## Volume per atom of NiPd5Te6 (P-3m1) as a function of strain along [0001] under uniaxial stress

Target: volume per atom of NiPd5Te6 (P-3m1) at 21.28 Å³ ± 0.01 Å³. Variable: strain along [0001] under uniaxial stress. Method PET-OMat-S, program UPET 0.3.1. Runs are available only at -2.25, -1.5, -0.75 and 0 %.

Start at 0 %. Result: 21.44 Å³.
-1.5 % was chosen next because stretching a crystal usually gives it more volume and the value so far is too high. It gives 21.34 Å³.
From a linear fit to the last two runs, target near -2.40 %. Closest setting -2.25 % gives 21.28 Å³.
This is within the tolerance around the target of 21.28 Å³, so the search ends here after three runs.

Run list, in order of execution:

```
strain (%)  volume per atom (Å³)
0                          21.44
-1.5                       21.34
-2.25                      21.28
```